This entry searches 8 crystals that contain ruthenium for one with a formation energy of -0.3803 eV/atom, allowing 0.0200 eV/atom. I calculate candidates in turn with MACE-MPA-0, using MACE.

The following table shows the mean nearest-neighbour distance of the candidates, as obtained in earlier calculations.

```
candidate  structure  mean nearest-neighbour distance (Å)
ZnNiRu2       P4/mmm                               2.6075
Ru2SiGe       Pmc2_1                               2.4769
Co3NiRu4      P4/mmm                               2.5373
MnCoPtRu        P4mm                               2.5893
IrRuO4       P-42_1m                               1.9773
CoPtRuSi6       I4mm                               2.3821
TaRuSe4       P2_1/c                               2.5177
PtRu2           Immm                               2.6771
```

For crystals that contain ruthenium, earlier results suggest that a larger mean nearest-neighbour distance mostly goes with a higher formation energy, and the choice of candidates follows this.

The first candidate is PtRu2, and its formation energy comes out as 0.0271 eV/atom. That is too high, so the next candidate should have a smaller mean nearest-neighbour distance: Ru2SiGe, with 2.4769 Å. It gives -0.4193 eV/atom. The last two results, on a straight line, call for a mean nearest-neighbour distance near 2.4944 Å. TaRuSe4 comes closest with 2.5177 Å and gives -0.3546 eV/atom. Summary after three runs: the search found no crystal. With -0.3803 eV/atom as the target, the search rule and the results in hand place the wanted mean nearest-neighbour distance between 2.4769 Å and 2.5177 Å, and no remaining candidate has a value there. The closest result was -0.3546 eV/atom, for TaRuSe4.